The question is which of 14 sheets that contain selenium has a net spin moment per atom of 0.278 μB, within 0.020 μB. The net spin moment per atom is calculated for one candidate at a time, with PBEsol in GPAW.

We already have the mean nearest-neighbour distance of each candidate from earlier calculations. The values are as follows.

```
candidate	mean nearest-neighbour distance (Å)
NiSe	2.3099
Mn4TeSe3	2.3702
VTeSe	2.5403
Zr2TiMoSe8	2.5741
VPtSe2S2	2.4141
VSeS	2.3808
CrSeS	2.3555
Hf3VSe7S	2.5610
HfVSe2S2	2.4459
Mn2P2Se5S	2.2465
MnGeP2Se6	2.3153
V2TeSe3	2.5026
TiVSe2S2	2.3998
HfVTe2Se2	2.6034
```

For sheets that contain selenium, earlier results link mean nearest-neighbour distance and net spin moment per atom. When the mean nearest-neighbour distance is larger, the net spin moment per atom is mostly smaller. This guides the search. We start with NiSe. The calculation gives 0.416 μB. The result is too high. The search moves to a larger mean nearest-neighbour distance. The next candidate is VSeS, at 2.3808 Å. It yields 0.278 μB. This crystal meets the target within the tolerance. No further candidates are needed.